### Locating a crystal with a set density of states near the Fermi level among films with (11-20) faces that contain scandium

Which of 10 films with (11-20) faces that contain scandium has a density of states near the Fermi level of 1.828 states/eV per atom, within 0.030 states/eV per atom? Candidates are run in turn with PBEsol in GPAW.

Table of mean nearest-neighbour distances for all candidates, taken from earlier calculations:

```
candidate,crystal structure,film,mean nearest-neighbour distance (Å)
Sc4Ta6C5(11-20),–,"8 Å, Sc at the surface",2.109
ScHfSi(11-20),P6_3/mmc,9.3 Å,2.801
Y5Sc2B14(11-20),–,"12 Å, Sc at the surface",2.046
ScAl2P3(11-20),P-6m2,7.2 Å,2.420
Sc5In5Sb4N6(11-20),–,"8 Å, Sb at the surface",2.326
YSc(11-20),WC type,6.9 Å,3.219
Sc5In5P4N6(11-20),–,"8 Å, P at the surface",2.255
ScAuGe(11-20),P6_3mc,4.3 Å,2.679
Y2Sc3B5C5(11-20),–,"7 Å, Y at the surface",1.887
Ba3Sc2Si10(11-20),–,"10 Å, Sc at the surface",2.682
```

The choice of candidates follows a trend seen earlier for films with (11-20) faces that contain scandium. Where the mean nearest-neighbour distance is larger, the density of states near the Fermi level is mostly higher as well.

Run 1: Ba3Sc2Si10(11-20), 0.504 states/eV per atom.

Too low. Moving to a larger mean nearest-neighbour distance, YSc(11-20) (3.219 Å) is calculated and yields 1.837 states/eV per atom.

This is the crystal that was looked for, and the search ends.